### Finding the biaxial strain in the (0001) plane that gives Ga2InBi2Sb (P3m1) a chosen mean nearest-neighbour distance

This part searches for a value of the biaxial strain in the (0001) plane that brings the mean nearest-neighbour distance of Ga2InBi2Sb (P3m1) to 2.7185 Å. Results within 0.0008 Å count as a match. The method is PBEsol, and the program is Quantum ESPRESSO. We were limited to runs at -0.75, 0, +0.75 and +1.5 %.

At 0 %, the first run gives 2.7240 Å.

So far the result is too high. Since stretching a crystal usually moves its atoms apart, the next setting should be -0.75 %. The run with -0.75 % gives 2.7186 Å.

This is within the tolerance. The search is complete.